Finding the biaxial strain in the (001) plane that gives TiSnPb2O6 (I4mm) a chosen band gap

At what biaxial strain in the (001) plane does the band gap of TiSnPb2O6 (I4mm) come to 2.870 eV, within 0.004 eV? Calculations with r2SCAN in VASP 6.6.1 answer this. The available settings are limited to -0.8, 0, +0.8 and +1.6 %.

Starting at 0 %, the result is 2.940 eV.

That is too high, and a single run doesn't tell us which way to go, so a second run is made at +1.6 %. It gives 2.872 eV. This is close enough to the target, and no further runs are needed.